### Finding the strain along [110] under uniaxial stress that gives NbAs (I4_1md) a chosen density

The task is to find the strain along [110] under uniaxial stress that brings the density of NbAs (I4_1md) to 8.18 g/cm³, within 0.01 g/cm³. Each run is a PBEsol calculation in the unnamed code. Runs are available only at -2.25, -1.5, -0.75 and 0 %.

The first run, at -0.75 %, gives 8.15 g/cm³.

So far the value is too low. We know that stretching a crystal usually lowers its density. The search therefore moves to -1.5 %. The result is 8.18 g/cm³.

This falls within the tolerance. No further runs are needed.